At which pressure does the volume per atom of InTl2I3 (Cmmm) reach 31.76 Å³, within 0.20 Å³? I answer this question with LDA calculations in GPAW 26.7.0. I can only run the calculation at the following settings: 0, 1.5, 3 and 4.5 GPa.

At 3 GPa the calculation gives 30.50 Å³. My result is too low at this point. Since pressure lowers the volume per atom, the next setting should be 1.5 GPa. It gives 31.69 Å³. That meets the tolerance, and the search is complete.